I want the pressure that brings the Debye temperature of BaSe (rock salt) to 218.7 K, within 0.7 K, and I find it through PBEsol calculations in Quantum ESPRESSO 7.5. Only the following settings can be used for a run: 0, 1.5, 3 and 6 GPa.

I start at 3 GPa, which gives 222.6 K.

Too high so far. I need a second point to see the direction, and the run at 6 GPa gives 227.9 K.

Going the other way from the last step, I run at 0 GPa and obtain 213.7 K.

The straight line through the last two results crosses the target at about 2.1 GPa. At the nearest setting, 1.5 GPa, I get 218.8 K.

This result is close enough to the target of 218.7 K, and I end the search after four runs.